Calculations with PBEsol in VASP are used to find out at which biaxial strain in the (001) plane the mean nearest-neighbour distance of Sc3Al2N5 (Immm) equals 2.113 Å, to within 0.001 Å. The set of settings for which runs can be carried out is fixed to -1, -0.5, 0, +0.5 and +1 %.

The starting point is 0 %, and the result there is 2.120 Å.

Because stretching a crystal usually moves its atoms apart, and the value so far is too high, the workflow moves to -1 %. This run gives 2.113 Å.

This value matches 2.113 Å within the tolerance, which ends the search.